# Screening crystals that contain aluminium for a target density

In this protocol the density of 10 crystals that contain aluminium is calculated one crystal after the other with AM05 in VASP 6.6.1 until one of them reaches 4.240 g/cm³ within 0.100 g/cm³. The table below gives the known mean atomic mass of all candidates.

| candidate | structure | mean atomic mass (u) |
|---|---|---|
| Al3Ni | Cmmm | 35 |
| ZrAlGa2 | Heusler | 64 |
| AlCl3 | R-3c | 33 |
| AlNi | CsCl type | 43 |
| TiNbAl2Cu4 | P4/mmm | 56 |
| AlIr | CsCl type | 110 |
| AlGa2As3 | Imm2 | 65 |
| Al2GaInN4 | I-4 | 37 |
| Al2Ga2InP5 | Imm2 | 46 |
| AlN | wurtzite | 20 |

Earlier results for crystals that contain aluminium show that those with a higher mean atomic mass mostly also have a higher density, and this guides the choice of the next candidate.

We begin with AlIr, and the calculation gives 13.666 g/cm³. The result is above the target, so we continue with Al3Ni, a candidate with a lower mean atomic mass (35 u), and obtain 4.181 g/cm³. That agrees with the target of 4.240 g/cm³ closely enough, so this is the crystal in question, and the search stops.